### Finding the strain along [010] under uniaxial stress that gives FeTeS (P2_1/c) a chosen volume per atom

Sought: the strain along [010] under uniaxial stress at which FeTeS (P2_1/c) has a volume per atom of 17.418 Å³, within 0.020 Å³. Calculations with PBE in VASP. The available settings are limited to -1, 0, +1 and +2 %.

At 0 % the value is 17.301 Å³. It is known that stretching a crystal usually gives it more volume. With the value too low, this favours +2 %, which gives 17.551 Å³. By a straight line through the last two runs, the target lies at about +0.9 %. Run at +1 %, the nearest available: 17.424 Å³. The search is complete after three runs, as this result lies within tolerance.